We require a crystal, from 10 crystals that contain aluminium, whose formation energy is -1.669 eV/atom (tolerance 0.100 eV/atom). Each candidate is calculated in turn with VASP at the LDA level.

Earlier calculations give the following values of volume per atom for the candidates.

```
candidate    structure  volume per atom (Å³)
Al4Ga4P3N5       I-42m                13.551
LaScAl2O6       P4/mmm                 9.836
AlFeBi2O6         I4/m                10.436
Al7CoCu4Ir4       Cmm2                12.854
Li2AlAg        Heusler                14.056
Al8Cu3Rh            C2                14.357
EuScAl8           C2/m                18.929
AlGaNi12Si2     I4/mmm                10.361
LaYAl2O6        P4/mmm                10.093
AlNi2W         Heusler                12.209
```

Earlier results for crystals that contain aluminium show that those with a larger volume per atom mostly have a higher formation energy. This guides the choice of candidates. The first candidate is AlNi2W, with a formation energy of -0.185 eV/atom. Being too high, this points towards a smaller volume per atom. The candidate LaScAl2O6, with a volume per atom of 9.836 Å³, gives -3.537 eV/atom. The last two results, joined by a straight line, point to a volume per atom of about 11.158 Å³. AlFeBi2O6, with 10.436 Å³, is the closest remaining candidate and gives -1.963 eV/atom. Search closed after three runs. On the results to date and the rule used to guide the search, the required crystal should have a volume per atom between 10.436 Å³ and 12.209 Å³. None of the candidates not yet tried falls within that range. The nearest result was that of AlFeBi2O6, at -1.963 eV/atom.